Question: which of the 10 crystals of three elements reaches an effective hole mass of 1.17 mₑ, within 0.07 mₑ? It is answered by calculating one candidate at a time with revTPSS in VASP.

The band gap of each candidate is known from earlier calculations:

<table>
<tr><th>candidate</th><th>band gap (eV)</th></tr>
<tr><td>ScAgO2 (P6_3/mmc)</td><td>2.174</td></tr>
<tr><td>ScBN2 (P3m1)</td><td>2.017</td></tr>
<tr><td>MgZnSe2 (P3m1)</td><td>1.869</td></tr>
<tr><td>Sc2GaN3 (I4/mmm)</td><td>0.446</td></tr>
<tr><td>SiP2O7 (P6_3/m)</td><td>6.223</td></tr>
<tr><td>Zn4Te3Se (P-43m)</td><td>1.277</td></tr>
<tr><td>Be4Te3Se (P-43m)</td><td>2.000</td></tr>
<tr><td>CaZn2P2 (P-3m1)</td><td>0.815</td></tr>
<tr><td>Cd4Te3Se (P-43m)</td><td>0.752</td></tr>
<tr><td>HfGeO4 (P-42_1m)</td><td>2.477</td></tr>
</table>

Since earlier results for crystals of three elements mostly pair a larger band gap with a larger effective hole mass, this trend directs the search. The first candidate is ScAgO2, with an effective hole mass of 1.66 mₑ. The result lies above the target, so CaZn2P2, whose band gap is smaller at 0.815 eV, is tried. It gives 0.23 mₑ. The straight line through the last two points meets the target at a band gap near 1.708 eV. The candidate closest to this is MgZnSe2 (1.869 eV): 0.37 mₑ. That is too low, so a crystal with a larger band gap comes next: ScBN2, with a band gap of 2.017 eV. It gives 1.13 mₑ. The search therefore ends here, after four runs, with the crystal that reaches 1.17 mₑ.